**Controlling the density of Cu3Sn (Pmmn) through the biaxial strain in the (010) plane**

We searched for the biaxial strain in the (010) plane that brought the density of Cu3Sn (Pmmn) to 9.313 g/cm³, within 0.010 g/cm³, using r2SCAN calculations performed with the unnamed plane-wave code. The grid of settings comprised -3.6, -2.4, -1.2 and 0 % only.

The first run, at 0 %, gave 9.153 g/cm³. The run so far had given a value that was too low. The next setting, −2.4 %, was taken on the side indicated because stretching a crystal usually lowers its density. It yielded 9.318 g/cm³. With this result inside the tolerance, the search ended.